This run series determines the pressure at which the density of TiVSi4 (F222) reaches 4.572 g/cm³, within 0.008 g/cm³. Each run is an r2SCAN calculation in VASP. Runs are possible only at the following settings: 0, 1.5, 3 and 6 GPa.

Run one uses 0 GPa. It yields 4.422 g/cm³. The current value is too low. It is known that pressure raises the density. The search therefore moves to 1.5 GPa, which gives 4.462 g/cm³.

Fitting a straight line to the last two runs gives an estimate of 5.6 GPa. The run is made at 6 GPa, the nearest available setting. The result is 4.575 g/cm³. This value lies within the tolerance. The search is complete after three runs.

The following table summarizes every run. Rows follow the order in which the runs were made.

\begin{tabular}{lr}
\hline
pressure (GPa) & density (g/cm³) \\
\hline
0 & 4.422 \\
1.5 & 4.462 \\
6 & 4.575 \\
\hline
\end{tabular}